Calculations with UPET, using PET-OMat-S, are employed to determine the biaxial strain in the (0001) plane at which the volume per atom of SrGaSiH (P3m1) equals 19.6 Å³ to within 0.1 Å³. Calculations are, however, available only at 0, +1.2, +2.4 and +3.6 %, so the answer must be drawn from these settings alone.

We begin at 0 %, which gives 19.0 Å³. +1.2 % is the setting taken next. The reasoning is straightforward: the value is at present too low, and stretching a crystal usually gives it more volume. At +1.2 % the calculation gives 19.3 Å³. A straight line through the last two runs reaches the target at about +2.4 %. The nearest available setting is +2.4 %, which gives 19.6 Å³. This falls within the tolerance, and the search concludes after three runs.